Among 10 crystals of space group I4/mmm, one with a Young's modulus of 301 GPa, within 10 GPa, was sought. Candidates were calculated one after another with PET-MAD-S 1.6 in UPET 0.3.1. Values of mean nearest-neighbour distance for all candidates were available from earlier calculations and are tabulated below.

| candidate | mean nearest-neighbour distance (Å) |
|---|---|
| Rb2CdI2Cl2 | 2.978 |
| Y2Sc2InN5 | 2.253 |
| Sc3AlN4 | 2.133 |
| Ti2NbCN2 | 2.136 |
| ZnCdSn6Te8 | 3.053 |
| Nb7V | 2.830 |
| BaRh2Sb2 | 2.801 |
| WSi2 | 2.595 |
| Ba2HfSe4 | 2.781 |
| Hf2NbMo2C5 | 2.210 |

For crystals of space group I4/mmm, earlier results indicated that the Young's modulus was mostly lower when the mean nearest-neighbour distance was larger. Candidates were picked on that basis.

The first calculation, for Ba2HfSe4, returned 65 GPa. Too low. A smaller mean nearest-neighbour distance was sought, and Y2Sc2InN5, at 2.253 Å, gave 295 GPa. The match was found here, after two runs.